This memo records a search among 11 crystals of space group P1 for a density of 4.053 g/cm³ within 0.200 g/cm³, calculating one candidate at a time with PBE in VASP 6.6.1. The candidates and their known mean atomic mass values are as follows.

| candidate | mean atomic mass (u) |
|---|---|
| AlH4 | 6.20 |
| N | 14.01 |
| Al2O | 23.32 |
| Al7C6N7 | 17.95 |
| Ag | 107.87 |
| Al5Co3Ni2 | 42.91 |
| ZrSi2 | 49.13 |
| Si3Bi2TeSe2 | 98.47 |
| CoSi | 43.51 |
| LiMgCl2 | 25.54 |
| NaLaMnMoO6 | 40.88 |

The choice of candidate follows a trend seen in earlier results for crystals of space group P1. There, a higher mean atomic mass mostly comes with a higher density. Candidate 1: ZrSi2. Result: 4.700 g/cm³. To bring the value down, a crystal with a lower mean atomic mass is taken: NaLaMnMoO6, at 40.88 u. Its result is 4.565 g/cm³. From a straight line through the two latest results, the target corresponds to a mean atomic mass of about 9.59 u. The next candidate is AlH4, at 6.20 u, with a result of 0.978 g/cm³. To raise the value, a crystal with a higher mean atomic mass is taken: LiMgCl2, at 25.54 u. Its result is 1.754 g/cm³. The mean atomic mass window set by the results and the search rule, 25.54 u to 40.88 u, contains no untried candidate, so the search ends without a match. The closest result was for NaLaMnMoO6, which gave 4.565 g/cm³.